### Crystal selection by minimum direct gap among crystals that contain tellurium

This search determines which of 11 crystals that contain tellurium reaches a minimum direct gap of 1.9 eV within 0.1 eV. The minimum direct gap is obtained with PBEsol in Elk 10.4.9, for one candidate per run. The geometries are those obtained from an earlier relaxation with r2SCAN. Known values of mean atomic mass for all candidates:

| candidate | mean atomic mass (u) |
|---|---|
| Sr3Te2Se (P-6m2) | 99.51 |
| ZnCdTe2 (P-4m2) | 108.25 |
| ZrTeO (P4/nmm) | 78.27 |
| MgTe (NiAs type) | 75.95 |
| MgTe (zinc blende) | 75.95 |
| Ca2TeSe (P-6m2) | 71.68 |
| BeTe (zinc blende) | 68.31 |
| MgTe (P4_2/mnm) | 75.95 |
| ZrTeO (half-Heusler) | 78.27 |
| TaCuAg2Te4 (P-42m) | 121.33 |
| HgTe (P3_121) | 164.09 |

In earlier results for crystals that contain tellurium, crystals with a higher mean atomic mass mostly had a smaller minimum direct gap, and this is used to direct the search.

Run 1, ZrTeO (half-Heusler): 0.9 eV. To raise the result, BeTe is chosen, whose mean atomic mass is lower (68.31 u). Its value is 3.6 eV. To lower the result, MgTe (NiAs type) is chosen, whose mean atomic mass is higher (75.95 u). Its value is 1.8 eV. The search is complete: the crystal sought has been identified after three runs.